### Search over share of Ba replaced by Sr for a target lattice parameter a in Ba (bcc)

The question for this part of the work was at what share of Ba replaced by Sr the lattice parameter a of Ba (bcc) comes to 4.79 Å, within 0.01 Å. We answered it with PBEsol calculations in Quantum ESPRESSO. Only the settings 0, 25, 50, 75 and 100 % were available for runs, and no values between them have been computed.

The first run, at 100 %, gave 4.67 Å. After the first run, made at an extreme of the range, came out too low, the direction of the search was fixed, and the following run at 50 % produced 4.79 Å. Since this is within the tolerance, the search was complete.